Using MACE-MPA-0 in MACE, runs at several settings of biaxial strain in the (001) plane are made until the strain normal to the plane of SiGeO4 (Cc) lies within 0.050 % of 0.232 %. Runs can be done only at -1.6, -0.8, +0.8 and +1.6 %.

The first run, at -1.6 %, gives 0.520 %.

Here the value is too high. It is known that a crystal that is stretched in a plane usually gets thinner across it, so -0.8 % is chosen next. The run gives 0.263 %.

That result is close enough to the target of 0.232 %, and the search stops after two runs.